Out of 12 crystals that contain tellurium, one with a formation energy of -1.0309 eV/atom is wanted, within 0.0300 eV/atom. The formation energy of each candidate is calculated separately, with PBEsol+D3 in GPAW. The following table gives the volume per atom of the candidates, based on earlier calculations.

| candidate | structure | volume per atom (Å³) |
|---|---|---|
| GaInTe2 | R3m | 30.95 |
| GaTe | P6_3/mmc | 28.98 |
| Zn3Te2Se | I-4m2 | 25.20 |
| TeSO6 | R-3 | 9.40 |
| Ga2TeSe | R3m | 26.45 |
| Ga2TeSe | P3m1 | 26.26 |
| Cd3Te2Se | I-4m2 | 30.82 |
| Al2TeSe | P3m1 | 26.87 |
| Mg3Te2Se | I-4m2 | 29.88 |
| TeO3 | R-3c | 11.32 |
| GaInTe2 | P-3m1 | 31.36 |
| BiSbTe2Se | R3m | 29.59 |

In earlier results for crystals that contain tellurium, the volume per atom and the formation energy mostly rise together, so that a larger volume per atom tends to mean a higher formation energy. The candidates are picked with this in mind.

We start with GaInTe2 (P-3m1), which gives -0.2846 eV/atom.

The result is above the target. We therefore move to a crystal with a smaller volume per atom, namely TeO3 (11.32 Å³), which gives -1.0179 eV/atom.

This crystal meets the requirement, and the search ends here.